The question considered here is which of 8 crystals that contain manganese reaches a transverse speed of sound of 5.57 km/s to within 0.04 km/s. Calculations in VASP with PBE address it, candidate by candidate.

Values of the mean atomic mass, available beforehand for every candidate, are collected in the table below.

| candidate | structure | mean atomic mass (u) |
|---|---|---|
| TiMnCo2 | Heusler | 55 |
| Mn4P | Pm-3m | 50 |
| MnAlCoCu | P4mm | 51 |
| MnB2 | P6/mmm | 26 |
| MnSe | I-4m2 | 67 |
| MnCu3 | Cu3Au type | 61 |
| MnCo3 | Pmmm | 58 |
| MnFeNi2 | P4/mmm | 57 |

For crystals that contain manganese, previous results suggest that the mean atomic mass and the transverse speed of sound tend to move in opposite directions: those with a higher mean atomic mass mostly have a lower transverse speed of sound. This serves as a guide in the present search. For Mn4P, the first crystal considered, the transverse speed of sound comes out as 2.52 km/s. The result is below the target, which points to a crystal with a lower mean atomic mass. For MnB2, with a mean atomic mass of 26 u, the value obtained is 5.56 km/s. The deviation from the target lies within the tolerance. This crystal is accordingly the one sought, found after two runs.